The aim is to find the biaxial strain in the (111) plane at which the volume per atom of CdTe (zinc blende) equals 33.924 Å³ to within 0.080 Å³. Calculations were performed with WC in GPAW. The computed settings are restricted to -2, -1, 0, +1 and +2 %.

A first run was made at -1 %. It gives 33.489 Å³. It is known that stretching a crystal usually gives it more volume. As the value so far is too low, the next run used +1 % and yielded 34.278 Å³. The last two results, connected by a straight line, meet the target at about +0.1 %. At 0 %, the closest available setting, the result is 33.882 Å³. The result agrees with the target of 33.924 Å³ within the tolerance, so no further runs were made.